# Which of the crystals that contain bromine reaches the wanted minimum optical phonon frequency

The goal is to find, among 14 crystals that contain bromine, one with a minimum optical phonon frequency of 73 cm⁻¹ ± 2 cm⁻¹. Each candidate is calculated with SevenNet-l3i5+D3(BJ) in SevenNet.

The bulk modulus of each candidate is known from earlier calculations:

| candidate | bulk modulus (GPa) |
|---|---|
| Zn2PBr (P3m1) | 39 |
| Ta3Nb3Br16 (Cm) | 30 |
| Sn2I3Br (P3m1) | 13 |
| HfTiBr8 (P2) | 12 |
| Zr2BrN2Cl (R3m) | 55 |
| Li3AgBr4 (R-3m) | 34 |
| LuScBr2O2 (P4mm) | 45 |
| Pb2I3Br (P3m1) | 13 |
| SiH22C16Br6N2F2 (P-1) | 11 |
| Sr2I3Br (P3m1) | 12 |
| Na2InH4BrO4 (P4/nmm) | 34 |
| Ca2I3Br (P3m1) | 14 |
| YTaIBr7 (P1) | 12 |
| YTaBr7F (P1) | 12 |

The choice of candidate follows a trend seen in earlier results for crystals that contain bromine: a higher bulk modulus mostly comes with a higher minimum optical phonon frequency. We start with Sn2I3Br. Its minimum optical phonon frequency comes out as 14 cm⁻¹. Too low. The next candidate, Zr2BrN2Cl, has a higher bulk modulus of 55 GPa and gives 86 cm⁻¹. A straight line through the last two results puts the target at a bulk modulus of about 47 GPa. Of the remaining candidates, LuScBr2O2 comes nearest (45 GPa) and gives 44 cm⁻¹. No untried candidate has a bulk modulus between 45 GPa and 55 GPa, which is where the results and the search rule place the wanted crystal. The search therefore stops after three runs. Of all results, the one for Zr2BrN2Cl came closest, at 86 cm⁻¹.